We need the share of B replaced by Ga that brings the lattice parameter c of CsBSe3 (P2_1/c) to 6.425 Å, within 0.030 Å. Runs are made with PBE in GPAW. We can run at 0, 25, 50, 75 and 100 % and at no other setting.

First run, at 75 %: 6.793 Å.

Above target. We try 100 % to learn which way to move. It gives 6.978 Å.

A linear estimate puts the target near 25 %. The run at 25 %, the nearest available, gives 6.442 Å.

That meets the target of 6.425 Å within the tolerance. No further runs are needed.

The runs above are summarized in the table below, oldest first.

```
share replaced (%),c (Å)
75,6.793
100,6.978
25,6.442
```